**Searching crystals that contain scandium for a chosen minimum direct gap**

This search goes through 13 crystals that contain scandium to find one whose minimum direct gap is 1.963 eV, within 0.100 eV. Candidates are run one at a time with PBEsol in SIESTA.

The table below lists the mean nearest-neighbour distance of every candidate, as known from earlier calculations.

| candidate | structure | mean nearest-neighbour distance (Å) |
|---|---|---|
| Sc2AlInN4 | P4/mmm | 2.108 |
| ScInO3 | C2/m | 2.051 |
| KScZr2O6 | Amm2 | 2.089 |
| ScInO3 | P3m1 | 2.124 |
| LaScTaNbO8 | P2 | 1.974 |
| La2LuScO6 | Pm | 2.133 |
| ScAgSe2 | P2_12_12_1 | 2.659 |
| ScAlIn2O6 | R3 | 1.995 |
| ScH2F | P4/mmm | 1.950 |
| Sc2AlGa2N5 | R-3m | 2.137 |
| Sc3InN4 | Pm-3m | 2.265 |
| YSc2InN4 | Pmm2 | 2.261 |
| ScInO3 | P2/m | 2.107 |

The search is guided by a trend seen in earlier results for crystals that contain scandium. Those with a larger mean nearest-neighbour distance mostly have a smaller minimum direct gap. The search begins with Sc2AlInN4, whose minimum direct gap is 0.766 eV. The target lies above this result, so the search continues with ScH2F, which has a smaller mean nearest-neighbour distance of 1.950 Å. It yields 2.025 eV. This crystal therefore meets the target of 1.963 eV, and the search is complete after two runs.